Among 12 crystals of space group P6/mmm, one with a density of 3.01 g/cm³ within 0.40 g/cm³ is sought. Candidates are calculated one after another using PBE in the unnamed code.

The table below lists the candidates together with their known mean atomic mass.

```
candidate  mean atomic mass (u)
ZrC2                       38.4
Os2Ge                     151.0
HfN                        96.2
FeNi3                      58.0
K2SiB2                     25.6
AlB2                       16.2
AuPd2                     136.6
Si2Sb2Se                   75.7
ZnSn2N2                    66.2
Si3Ge2                     45.9
Zn2S                       54.3
Ti2SnS                     61.6
```

Among crystals of space group P6/mmm, a higher mean atomic mass has in earlier results mostly gone together with a higher density, and the selection follows this relation.

For the first candidate, FeNi3, the calculation gives 7.97 g/cm³. As the result exceeds the target, the next candidate has a lower mean atomic mass. This is AlB2, at 16.2 u, which gives 3.13 g/cm³. This crystal is therefore the one sought, and the search ends.